### Searching crystals that contain tungsten for a wanted maximum zone-centre phonon frequency without LO shift

Let's search 11 crystals that contain tungsten for one whose maximum zone-centre phonon frequency without LO shift comes to 261.9 cm⁻¹, within 30.0 cm⁻¹, calculating one candidate at a time with optB88-vdW in CP2K.

So we start from what earlier calculations give for the mean nearest-neighbour distance of each candidate:

\begin{tabular}{lrr}
\hline
candidate & structure & mean nearest-neighbour distance (Å) \\
\hline
NbW & Cmmm & 2.7956 \\
W2MoSi6 & C222 & 2.5778 \\
AlWS4 & Cmmm & 2.3640 \\
WO3 & P4/nmm & 1.8288 \\
WS2 & R3m & 2.4232 \\
WTe2 & R3m & 2.7622 \\
WO3 & P6/mmm & 1.9038 \\
WS2 & P6\_3/mmc & 2.4231 \\
WTe2 & P6\_3/mmc & 2.7678 \\
W3Te5S & Cm & 2.6183 \\
NbWTe2Se2 & P3m1 & 2.6683 \\
\hline
\end{tabular}

Going by earlier results for crystals that contain tungsten, those whose mean nearest-neighbour distance is larger mostly have a maximum zone-centre phonon frequency without LO shift that is lower. That steers the next pick.

The first candidate is WS2 (R3m), and it gives 420.4 cm⁻¹. That is too high, so a crystal with a larger mean nearest-neighbour distance comes next: W3Te5S, with a mean nearest-neighbour distance of 2.6183 Å. It gives 346.8 cm⁻¹. The value is too high. A crystal with a larger mean nearest-neighbour distance is taken next, WTe2 (R3m) (2.7622 Å), and gives 229.2 cm⁻¹. This undershoots. The search turns to NbWTe2Se2, whose mean nearest-neighbour distance is smaller at 2.6683 Å. The result is 276.6 cm⁻¹. So the search is over, since this crystal is the one being looked for.